Among 12 crystals that contain arsenic, we seek one with a longitudinal speed of sound of 4.27 km/s within 0.06 km/s. The longitudinal speed of sound is calculated for one candidate at a time with PBE in the unnamed plane-wave code.

Earlier calculations provide the volume per atom for every candidate, as summarised in the following table.

| candidate | volume per atom (Å³) |
|---|---|
| Al2Ga3As4P (R3m) | 23.0 |
| AlInAs2 (P-4m2) | 26.3 |
| AlGa2InAs4 (Cm) | 25.0 |
| Al4SbAs2P (Amm2) | 24.4 |
| Ga2SbAs (Pmc2_1) | 26.8 |
| AlGa2In3As3P3 (P31m) | 25.0 |
| In4AsP3 (P-43m) | 27.2 |
| Ga2InAs2P (P3m1) | 24.7 |
| Al6As3P2N (P31m) | 19.8 |
| Ga4SbAs2P (P-42m) | 24.5 |
| Ga6Sb2AsP3 (C2) | 24.1 |
| In2AsP (P-4m2) | 28.0 |

The choice of the next candidate is informed by earlier results for crystals that contain arsenic, in which the longitudinal speed of sound tends to be lower where the volume per atom is larger.

For the first candidate, AlGa2In3As3P3, the calculation yields 4.68 km/s. This result is too high, so a crystal with a larger volume per atom is chosen next: AlInAs2, with a volume per atom of 26.3 Å³. It gives 4.65 km/s. The result being too high, the search proceeds to In4AsP3, whose volume per atom of 27.2 Å³ is larger. It returns 4.48 km/s. The value lies above the target. The next candidate, In2AsP, has a larger volume per atom of 28.0 Å³ and gives 4.25 km/s. Accordingly, this is the crystal in question, and the search ends here.